We want to find the strain along [11-20] under uniaxial stress at which the density of NbN (WC type) reaches 8.39 g/cm³, within 0.01 g/cm³. To answer this, we run calculations with PBEsol in VASP. Our runs are limited to the settings -2, -1, 0, +1 and +2 %.

At 0 %, our first run yields 8.34 g/cm³. So far the result is too low. We know that stretching a crystal usually lowers its density. This points to −1 %, which yields 8.39 g/cm³. The result falls within the tolerance, so no further run is needed.